We looked for the biaxial strain in the (111) plane that brings the static permittivity of AlN (rock salt) to 16.1 (tolerance 0.2), calculating with PBEsol in VASP. The settings open to us are limited to -2, -1, 0, +1 and +2 %.

The first run, at 0 %, gives 18.1.

The value is above the target. With only one point the direction is unclear, so a second run at -2 % was made, giving 16.0. Close enough to 16.1, so the search is complete.